For BaS (rock salt), we search for the pressure that gives a volume per atom of 32.39 Å³ within 0.05 Å³, using r2SCAN in VASP 6.6.1. Runs exist only at the following settings: 0, 0.5, 1 and 1.5 GPa.

A first run at 0.5 GPa returns 32.75 Å³.

The current value is too high, and pressure lowers the volume per atom. The search therefore continues with 1 GPa, where it finds 32.41 Å³. This lies within the tolerance, so the search stops.